At which strain along [001] under uniaxial stress does the minimum direct gap of LaAlO3 (cubic perovskite) reach 3.32 eV, within 0.02 eV? This is answered with revPBE calculations in PySCF 2.15.1. Before these calculations, the structures had been relaxed with PBE. Possible runs are restricted to the settings 0, +1, +2 and +3 %.

At 0 % the result is 3.53 eV.
First run: extreme setting, value too high. Only the settings on one side remain, so +2 % comes next. Result: 3.32 eV.
Since this lies within the tolerance, the setting is accepted and the search ends.